Task: among 14 crystals of space group Imm2 that contain germanium, find one with a density of 8.062 g/cm³ (tolerance 0.200 g/cm³). Method: r2SCAN, in GPAW 26.7.0, one candidate per run.

The mean atomic mass of each candidate is already known:

| candidate | mean atomic mass (u) |
|---|---|
| Si2Ge2PbC | 70.1 |
| ZrSi2GeO8 | 29.0 |
| CaGe6N8 | 39.2 |
| SiGe5 | 65.2 |
| Si3Ge2Sn | 58.0 |
| SrGe6N8 | 42.4 |
| TiTaVGe3 | 82.9 |
| SiGe2 | 57.8 |
| Ge2Sn | 88.0 |
| BaGe6N8 | 45.7 |
| Hf2GeC | 110.4 |
| GeSn5C4 | 71.4 |
| Si5Ge | 35.5 |
| Ta2Mo2Si7Ge | 68.6 |

Trend for crystals of space group Imm2 that contain germanium from earlier results: higher mean atomic mass, mostly higher density. The candidates are chosen accordingly.

Starting with Hf2GeC, the density comes out as 11.945 g/cm³. Since the last result is too high, the next candidate has a lower mean atomic mass: GeSn5C4, at 71.4 u, giving 6.580 g/cm³. Estimate (straight line, last two results): mean atomic mass of 82.2 u. Remaining candidate closest to it: TiTaVGe3, 82.9 u. Result: 8.119 g/cm³. The target is 8.062 g/cm³, and this crystal meets it. Total: three runs.